Here the task is to find, among 11 crystals of four elements, a crystal whose band gap is 2.678 eV, with a tolerance of 0.100 eV. Each candidate is calculated separately with PBE, running GPAW. These values rest on structures that had already been relaxed, using PBEsol rather than the present method. The following table gives the mean atomic mass of the candidates, which is known beforehand.

| candidate | mean atomic mass (u) |
|---|---|
| MgCd2SeS2 (P3m1) | 65 |
| Li2TaNbO6 (C2) | 38 |
| Pt3IrSi3Ge (Pm) | 117 |
| KMnCuS2 (I-4m2) | 44 |
| Sr2MgTeO6 (C2/m) | 42 |
| KNaGa2O4 (C2/m) | 33 |
| BBiAsP (R3m) | 81 |
| TaNb2Si3C6 (P3m1) | 44 |
| V2ZnCdS7 (C2) | 46 |
| Mg4TeSeS2 (P3m1) | 46 |
| FeCoNiPt (Cm) | 92 |

For crystals of four elements, I know from earlier results that the band gap mostly falls as the mean atomic mass rises. Where I need a smaller band gap, I pick a candidate whose mean atomic mass is higher.

My first choice is V2ZnCdS7, with a result of 0.435 eV. Since the value lies below the target, I choose a crystal with a lower mean atomic mass. This is KNaGa2O4 (33 u), which gives 3.151 eV. From a linear estimate based on the last two results, the target should lie near a mean atomic mass of 35 u. The closest remaining candidate is Li2TaNbO6 (38 u). It gives 3.798 eV. Contrary to what the rule of thumb suggests, Li2TaNbO6 is further from the target than before. The mean atomic mass alone does not settle the matter, so I go on. Since the value lies above the target, I choose a crystal with a higher mean atomic mass. This is KMnCuS2 (44 u), which gives 0.216 eV. A linear estimate from the last two runs gives a mean atomic mass of about 40 u. The closest candidate still available is Sr2MgTeO6, at 42 u, and it comes out at 2.713 eV. The result lies within the tolerance of the target, which makes this the crystal I wanted.